This page records a search for the pressure that gives TiPtGe (half-Heusler) a minimum direct gap of 2.62 eV, within 0.01 eV. All runs were made with HSE06 in PySCF 2.15.1. The crystal structures had been relaxed with PBEsol before these calculations. No settings other than 0, 3, 6 and 12 GPa are accessible for the runs.

A first run at 3 GPa gives 2.68 eV.

The result is too high, and the direction cannot be told from a single run. At 0 GPa, 2.63 eV is then found.

With this, the target of 2.62 eV is met within the tolerance, and the search is ended.